Runs with PBEsol in the unnamed code are used to find the biaxial strain in the (0001) plane at which Hf4WC5 (R-3m) reaches a volume per atom of 11.840 Å³. A deviation of up to 0.020 Å³ is accepted. Calculations are available only at -1, -0.5, 0, +0.5 and +1 %.

The search starts at 0 %. The result is 11.749 Å³. A result that is too low calls for a change of setting. The change is chosen because stretching a crystal usually gives it more volume. +0.5 % is taken next. It yields 11.830 Å³. This is within the tolerance. The search ends here.